# Finding a wanted density of states near the Fermi level among crystals that contain titanium

Which of 10 crystals that contain titanium has a density of states near the Fermi level of 0.366 states/eV per atom, within 0.010 states/eV per atom? To answer this, the density of states near the Fermi level is computed with WC, using Elk 10.4.9, for one candidate at a time. Before these calculations, the structures had been relaxed with PBEsol.

The table lists each candidate together with its mean atomic mass, which is already known.

```
candidate,structure,mean atomic mass (u)
Ti3NiS6,R-3,39.47
TiWN2,P4/mmm,64.93
TiIr3,Cu3Au type,156.13
TiMoN,I-4m2,52.61
TiMo,R-3m,71.91
TiNbCN,P3m1,41.70
TiTaSi2,P-6m2,71.25
TiTaGe2,P4/mmm,93.52
ZrTiN2,P-6m2,41.78
Ti2CrSi6,C222,35.14
```

Earlier results for crystals that contain titanium show that those with a higher mean atomic mass mostly have a higher density of states near the Fermi level. This guides the choice of candidates. The calculation for Ti2CrSi6, the first candidate, gives 0.355 states/eV per atom. The value falls short of the target. The next choice is TiNbCN, which has a higher mean atomic mass of 41.70 u, and the calculation gives 0.448 states/eV per atom. The value exceeds the target. The next choice is Ti3NiS6, which has a lower mean atomic mass of 39.47 u, and the calculation gives 0.362 states/eV per atom. This crystal meets the target of 0.366 states/eV per atom within the tolerance, and the search ends after three runs.